# The strain along [11-20] under uniaxial stress at which Mo2TeSe3 (P3m1) reaches a given minimum direct gap

Search for the strain along [11-20] under uniaxial stress that brings the minimum direct gap of Mo2TeSe3 (P3m1) to 1.105 eV, within 0.004 eV. The values are calculated with LDA in GPAW. Before these calculations, the structures were relaxed with PBE+D3(BJ). Runs can be made only at -1, -0.5, 0, +0.5 and +1 %. Settings in between cannot be run.

First run: 0 %, giving 1.113 eV.

Too high. A single run cannot tell which way to go. The next run is at +1 %: 1.071 eV.

The target lies between the results at 0 % and +1 %. The next run is at +0.5 %, between them. It gives 1.092 eV.

The target of 1.105 eV sits between two neighbouring settings, 0 % and +0.5 %. Neither result is within the tolerance. The best available choice is 0 %, which gives 1.113 eV. A linear estimate places the target at about +0.19 %.